For CaTiO3 (I4/mcm), we look for the strain along [110] under uniaxial stress that brings the maximum zone-centre phonon frequency without LO shift to 859.85 cm⁻¹, allowing a tolerance of 0.30 cm⁻¹. Each run is an HSE06 calculation in the unnamed code. Calculations can be run only at the settings -1.5, -0.75, 0, +0.75 and +1.5 %.

The first run, at 0 %, gives 862.80 cm⁻¹.

The result exceeds the target, and we do not yet know which way to go. So we try +0.75 %, where the value is 860.73 cm⁻¹.

That step helped, though not enough, so we continue to +1.5 %. The result there is 858.99 cm⁻¹.

At this point the search stops. The results for +0.75 % and +1.5 %, two adjacent settings, enclose the target of 859.85 cm⁻¹, but neither is within the tolerance, and no setting lies between them. Of the two, +1.5 % comes closest with 858.99 cm⁻¹. Interpolating linearly, one would expect the target near +1.13 %.